Calculations with PET-OMat-S+D3(BJ) in UPET are used to search 11 point defects in crystals that contain nitrogen for a change in volume per atom of 1.91 %, within 0.30 %. One candidate is calculated at a time.

The candidates and their distance to the site's neighbours, as obtained in earlier calculations, are listed in the table below.

| candidate | crystal structure | defect | mean distance to neighbours (Å) |
|---|---|---|---|
| YAlN2 | R-3m | Zn-doped, cell of 28 atoms | 2.312 |
| Al5GaN6 | R3 | Pb-doped, cell of 48 atoms | 2.144 |
| Ga2AsN | P3m1 | 12.5% Ge | 2.378 |
| Sc3InN4 | P2/c | Pb-doped, cell of 32 atoms | 2.361 |
| Y2ScIn3N6 | C2 | 16.7% C | 2.383 |
| Sc2GaIn2N5 | R3m | 6.67% C | 2.260 |
| ScAlInN3 | P3m1 | 8.33% O | 2.285 |
| LiCSN | P6_3mc | 25% O | 1.214 |
| ScAlGaN3 | I4mm | 16.7% S, −2% biaxial strain in the (001) plane | 2.458 |
| Ga2InN3 | P3m1 | As-doped, cell of 24 atoms | 2.375 |
| Li2MnN2 | P-3m1 | 6.25% C | 1.990 |

Among point defects in crystals that contain nitrogen, a larger distance to the site's neighbours has in earlier results mostly gone with a larger change in volume per atom. The choice of candidates is guided accordingly.

1. Starting with ScAlInN3 with 8.33% O, the calculation yields a change in volume per atom of 0.17 %.
2. Since the result falls short of the target, the next candidate should have a larger distance to the site's neighbours. This is Y2ScIn3N6 with 16.7% C (2.383 Å), which gives 1.70 %.

This crystal matches the target of 1.91 % within the tolerance. The search ends after two runs.